The aim is to find, among 12 films that contain germanium, one whose ionisation energy equals 9.768 eV within 0.200 eV. Candidates are calculated one at a time with HSE06@PBE, using GPAW. Prior to these calculations, the structures were relaxed with r2SCAN. Earlier calculations provide the band gap of each candidate, listed as follows.

| candidate | crystal structure | film | band gap (eV) |
|---|---|---|---|
| Al4GeO8(001) | C2/m | 7.6 Å | 3.697 |
| Ge2TeSe(010) | Cm | 8.1 Å | 1.224 |
| Si4GeSn(010) | Imm2 | 12.0 Å, H-capped | 1.043 |
| Ge2SiN4(010) | P2_1/m | 4.5 Å | 1.727 |
| GeSnTe2(010) | Cm | 10.7 Å | 0.935 |
| CsGeBr2Cl(010) | Cm | 16.0 Å | 3.045 |
| Ge2SnO6(001) | C2/c | 7.9 Å | 2.667 |
| GeO2(100) | rutile | 11.1 Å | 3.911 |
| Si2Ge2H(0001) | – | 13 Å, H-capped, H at the surface | 1.291 |
| HfGeO4(100) | Cmmm | 12.9 Å | 2.918 |
| GeTe(11-20) | R3m | 6.3 Å | 1.054 |
| SiGe(110) | zinc blende | 11.7 Å, H-capped | 1.570 |

Earlier results for films that contain germanium show that those with a larger band gap mostly have a higher ionisation energy. This guides the choice of candidates. We start with Ge2TeSe(010), which gives 5.145 eV. Since the result falls short of the target, the next candidate has a larger band gap. This is GeO2(100) (3.911 eV), which gives 9.729 eV. This crystal meets the target, and no further candidates are examined.